The question here is at which biaxial strain in the (001) plane the strain normal to the plane of AlNi (CsCl type) reaches −0.7 %, within 0.2 %. We answer it with PBE calculations in CP2K. The available settings are limited to -1, -0.5, +0.5 and +1 %.

We start at −0.5 % and get 0.8 %. Our current value is too high, and a crystal that is stretched in a plane usually gets thinner across it. The search therefore moves to +0.5 %, which gives −0.8 %. This is close enough to the target, and no further runs are needed.